## Finding the biaxial strain in the (001) plane that gives BeNi (CsCl type) the wanted in-plane stress

The question here is at which biaxial strain in the (001) plane the in-plane stress of BeNi (CsCl type) reaches 1.26 GPa, within 0.30 GPa. Calculations with PBE in GPAW are used to answer it. Calculations can be run only at the following settings: -1.6, -0.8, +0.8 and +1.6 %.

A first run at −1.6 % gives −1.60 GPa. The value so far is too low. Since more stretching needs more tensile stress, the next run moves to +0.8 %, which gives 1.46 GPa. That result is close enough to 1.26 GPa, and the search stops.